## A chosen transverse speed of sound sought among crystals of space group Cm

A crystal with a transverse speed of sound of 3.0 km/s, within 0.1 km/s, was sought among 12 crystals of space group Cm. The transverse speed of sound was calculated for one candidate after another with PET-OMat-S in UPET 0.3.1. For each candidate the mean nearest-neighbour distance was known beforehand from earlier calculations, as shown in the following table.

| candidate | mean nearest-neighbour distance (Å) |
|---|---|
| Hf2SiC3 | 1.88 |
| Ta5WC2N4 | 2.09 |
| Si3GeSn2 | 2.48 |
| PtSn3Se7S | 2.59 |
| Sc3Al2InN6 | 2.15 |
| CdPbSeS | 2.67 |
| Ga5BiSb4 | 2.70 |
| YSc2In3N6 | 2.30 |
| Ti3CrAlN5 | 2.03 |
| Al3Ga2InTe6 | 2.89 |
| NbW2CN2 | 2.06 |
| Hf3Nb3C2N4 | 2.23 |

The candidates were chosen with the help of earlier results for crystals of space group Cm, in which a larger mean nearest-neighbour distance mostly goes together with a lower transverse speed of sound.

1. The first calculation was done for YSc2In3N6 and gave a transverse speed of sound of 3.8 km/s.
2. Too high a result was obtained, and the next candidate, PtSn3Se7S, was picked for its larger mean nearest-neighbour distance of 2.59 Å. Its result is 1.8 km/s.
3. By a linear estimate through the last two results, the target lies at a mean nearest-neighbour distance of about 2.42 Å. Among the remaining candidates, Si3GeSn2 is closest, at 2.48 Å, and gave 3.0 km/s.

The target of 3.0 km/s is met within the tolerance, so this crystal is the one that was sought.